Target: a density of 12.28 g/cm³ for WMo3 (P2/m), within 0.01 g/cm³. The setting varied is biaxial strain in the (001) plane, and each run is carried out with SevenNet-l3i5 in SevenNet 0.13.0. Runs are possible at -0.75, 0, +0.75 and +1.5 % and at no other setting.

The first run, at 0 %, gives 12.23 g/cm³.

Because stretching a crystal usually lowers its density and the current value is too low, the workflow selects -0.75 % as the next setting. It returns 12.28 g/cm³. That is within the tolerance of the target value, and no further runs are needed.